Finding a target minimum direct gap among crystals of three elements

We looked for a crystal among 13 crystals of three elements whose minimum direct gap is 4.815 eV, within 0.200 eV, calculating one candidate at a time using r2SCAN+rVV10 in VASP. The crystal structures were relaxed beforehand with PBE+D3(BJ), a different method from the one used for the values here.

We already know the mean atomic mass for all candidates, as shown below.

\begin{tabular}{lr}
\hline
candidate & mean atomic mass (u) \\
\hline
MoSeS (P-3m1) & 69 \\
Al4Se3S3 (P2/m) & 44 \\
AlBN2 (R3) & 16 \\
Ga3P3H2 (R3m) & 38 \\
MoTeSe (Cm) & 101 \\
Li4I3Cl (P3m1) & 55 \\
GaAuCl4 (Cmmm) & 68 \\
GaTlS2 (P-6m2) & 85 \\
ZrHfO4 (P-3m1) & 56 \\
InAgI4 (P2/m) & 122 \\
Mg2BrCl3 (C2/m) & 39 \\
BiSbSe3 (C2/m) & 114 \\
BiSbTe3 (P2\_1/m) & 143 \\
\hline
\end{tabular}

Earlier results for crystals of three elements show that those with a higher mean atomic mass mostly have a smaller minimum direct gap. This guides the choice of the next candidate.

The search begins with InAgI4, which gives 1.137 eV. Since the value is too low, the next candidate should have a lower mean atomic mass. That is ZrHfO4, at 56 u, and it yields 4.891 eV. So this is the crystal we were after, and no further candidates need checking.